Among 10 crystals that contain bismuth, one with a minimum optical phonon frequency of 28 cm⁻¹ is sought. The tolerance is 2 cm⁻¹. Calculations run one by one with UPET 0.3.1 and PET-OMat-S.

The following table shows the bulk modulus for each candidate. The values come from earlier calculations.

| candidate | bulk modulus (GPa) |
|---|---|
| AlInBiAs (Pmm2) | 43.31 |
| AlB3Bi2As2 (Cm) | 76.46 |
| Li6CoBi2 (P-62m) | 24.73 |
| Na5Sr2Bi3 (I4/mmm) | 17.46 |
| SrLaBi (I4/mmm) | 30.25 |
| Cr2BiPO6 (R3) | 96.05 |
| GaRu2Bi (P2_1) | 137.03 |
| AlGa2Bi3 (P6_3mc) | 36.15 |
| Ga2InBiAs2 (P3m1) | 41.53 |
| ScGaBi2O6 (R3) | 101.48 |

The choice of candidate follows a rule for crystals that contain bismuth. In earlier results, a higher bulk modulus mostly came with a higher minimum optical phonon frequency. First, ScGaBi2O6 is calculated. It gives 81 cm⁻¹. The target is lower. Hence AlGa2Bi3 is tried, whose bulk modulus is lower at 36.15 GPa. Its value is 19 cm⁻¹. The last two results, joined by a straight line, suggest a bulk modulus of about 45.63 GPa. Among those left, AlInBiAs (43.31 GPa) is closest, and it gives 46 cm⁻¹. The value is too high. The search moves to a lower bulk modulus. For Ga2InBiAs2, with 41.53 GPa, the result is 29 cm⁻¹. With this result the search is complete after four runs. This crystal is the answer.